We search 10 crystals that contain barium for one with a maximum zone-centre phonon frequency without LO shift of 673.58 cm⁻¹, within 20.00 cm⁻¹, and calculate the maximum zone-centre phonon frequency without LO shift with PET-OMat-S in UPET for one candidate at a time. For each candidate, the volume per atom is already known from earlier calculations:

```
candidate            volume per atom (Å³)
Ba2LaSbO6 (R-3)                      16.6
BaZrTe3 (P6_3/mmc)                   35.1
Ba2NaLiAs2 (P-62m)                   29.6
Ba2LaVO6 (I4/m)                      15.6
BaSi2 (CdI2 type)                    25.7
Ba2FeMoO6 (Fm-3m)                    13.9
Ba2MgTeO6 (Fm-3m)                    14.0
BaCaSn2O6 (P4/mmm)                   14.1
Ba2HfVO6 (P4/mmm)                    13.8
BaHF (half-Heusler)                  20.9
```

For crystals that contain barium, earlier results show that the maximum zone-centre phonon frequency without LO shift mostly falls as the volume per atom rises, with a larger volume per atom giving a lower maximum zone-centre phonon frequency without LO shift. This steers the search. The search begins with BaZrTe3. Its maximum zone-centre phonon frequency without LO shift is 220.37 cm⁻¹. The last value lies below the target, so the next candidate needs a smaller volume per atom. We choose Ba2LaSbO6 (16.6 Å³), which gives 678.63 cm⁻¹. The result identifies this crystal as the one sought, which completes the search.